Search among crystals that contain germanium for a target minimum direct gap

The question is which of 9 crystals that contain germanium has a minimum direct gap of 3.67 eV, within 0.10 eV. The minimum direct gap is calculated for one candidate at a time with PBE in GPAW 26.7.0. Prior to these calculations, the structures were relaxed with PBEsol.

The mean atomic mass is already known for each candidate and is listed below.

```
candidate  structure  mean atomic mass (u)
ScTaGe2O6     P4/mmm                  46.7
Hf3Ge3N8         P-6                  61.8
GeSnTe2         R-3m                 111.6
Ge2N2O        Cmc2_1                  37.9
GePb2Te3        P3m1                 145.0
Zr2SiGeO8       Pmm2                  34.3
HfGeO4        Pmn2_1                  52.5
MgGeO2          Amm2                  32.2
SiGeO4          P321                  27.5
```

Earlier results for crystals that contain germanium show that those with a higher mean atomic mass mostly have a smaller minimum direct gap. This was used to guide the choice of candidates.

First, MgGeO2 is tried, giving 1.44 eV. The value lies below the target, and a candidate with a lower mean atomic mass is taken: SiGeO4 (27.5 u), which gives 3.73 eV. The target of 3.67 eV is met within the tolerance, so this crystal is the one that was looked for.